Task: find the biaxial strain in the (0001) plane at which the volume per atom of Ga2TeSe (P3m1) reaches 26.24 Å³, within 0.03 Å³. Calculations use LDA in VASP 6.6.1. Results can be obtained only for -0.8, 0, +0.8 and +1.6 %.

We begin at +1.6 % and get 26.42 Å³. The value so far is too high. Since stretching a crystal usually gives it more volume, the next setting is +0.8 %. It gives 26.22 Å³. The target was 26.24 Å³. This result is within the tolerance, so the search stops.